To find the biaxial strain in the (0001) plane that brings the density of In5Sb4As (R3m) to 5.386 g/cm³ (tolerance 0.020 g/cm³), we ran a series of PET-MAD-S 1.6 calculations in UPET. Only the settings 0, +1.5, +3 and +4.5 % are accessible in the present set of runs.

The first run, at +1.5 %, gives 5.500 g/cm³. At this stage the result was too high. It is known that stretching a crystal usually lowers its density, so +4.5 % was chosen next, giving 5.277 g/cm³. From a straight line through the two most recent points, the target lies at roughly +3.0 %. At +3 %, the closest setting available, we obtain 5.386 g/cm³. The result agrees with the target of 5.386 g/cm³ within the tolerance, so the search stopped here.

A full record of the runs, kept in the order of execution, is given in the table below.

```
strain (%)  density (g/cm³)
1.5                   5.500
4.5                   5.277
3                     5.386
```